## Searching sheets that contain bromine for a given band gap

We have 13 sheets that contain bromine and want the one whose band gap is 1.2 eV, give or take 0.1 eV. Using r2SCAN in VASP, we compute the band gap candidate by candidate.

From earlier calculations we already know the mean nearest-neighbour distance of each candidate:

| candidate | mean nearest-neighbour distance (Å) |
|---|---|
| CrSBr | 2.4312 |
| ZnBr2 | 2.6209 |
| Cu2IBr | 2.5079 |
| InBr | 2.9594 |
| ZnGeBr6 | 2.5116 |
| CuBr | 2.4564 |
| SnIBr | 3.0681 |
| SbAsI3BrCl2 | 2.5186 |
| CrBr3 | 2.5097 |
| PbBr2 | 3.0565 |
| Na2IBr | 2.9139 |
| InBr3 | 2.6991 |
| CdIBr | 2.8865 |

We can use a trend from earlier results. For sheets that contain bromine, the band gap is mostly larger where the mean nearest-neighbour distance is larger.

1. We begin with CrSBr, which gives 0.9 eV.
2. That is too low, so next we take a crystal with a larger mean nearest-neighbour distance: CrBr3, whose mean nearest-neighbour distance is 2.5097 Å. It gives 2.1 eV.
3. Drawing a straight line through the two latest results, we expect the target near a mean nearest-neighbour distance of 2.4508 Å. We take CuBr (2.4564 Å) and get 2.0 eV.

Let's close this search. Our rule and the runs so far tell us the right crystal should sit between 2.4312 Å and 2.4564 Å in mean nearest-neighbour distance. There is no remaining candidate in that interval. Of everything we computed, CrSBr came closest, with 0.9 eV.